We sought which of 14 crystals of space group Imm2 that contain arsenic has a shear modulus of 31 GPa, within 1 GPa, calculating the shear modulus one candidate at a time with PBEsol in the unnamed code.

The following table collects the formation energies of the candidates, which are known from earlier calculations.

| candidate | formation energy (eV/atom) |
|---|---|
| Ga5SbAs4 | −0.2622 |
| Al3As2P | −0.4814 |
| In5Sb3As2 | −0.1107 |
| Al5SbAs2P2 | −0.3977 |
| Al3Sb2As | −0.2096 |
| Nb2AsP | −0.9252 |
| Al5SbAs4 | −0.3591 |
| Ga3SbAsP | −0.2331 |
| AlGaInAs3 | −0.3015 |
| Al5AsP3N | −0.5677 |
| In5AsP3N | −0.0767 |
| In5SbAs4 | −0.1613 |
| Ga5SbAs2P2 | −0.2794 |
| AlGa2Sb2As | −0.1892 |

Earlier results for crystals of space group Imm2 that contain arsenic show that those with a higher formation energy mostly have a lower shear modulus. This guides the choice among the candidates. The first candidate is Al5AsP3N, with a calculated shear modulus of 48 GPa. Being too high, this led us to a candidate with a higher formation energy, namely Al5SbAs2P2 (−0.3977 eV/atom), for which the calculation gives 39 GPa. A linear estimate from the last two results places the target near a formation energy of −0.2466 eV/atom. The closest remaining candidate is Ga3SbAsP, with −0.2331 eV/atom. It gives 40 GPa. For Ga3SbAsP, the result moved away from the target rather than toward it, indicating that more than the formation energy is at play. With the result above the target, we turned to In5Sb3As2, whose formation energy of −0.1107 eV/atom is higher, and found 23 GPa. On a linear estimate, the target should be met at a formation energy near −0.1683 eV/atom. In5SbAs4, with a formation energy of −0.1613 eV/atom, is the nearest of the remaining crystals and gives 25 GPa. Being too low, this led us to a candidate with a lower formation energy, namely Al3Sb2As (−0.2096 eV/atom), for which the calculation gives 32 GPa. With this result, the search has found the crystal it was looking for, after six runs.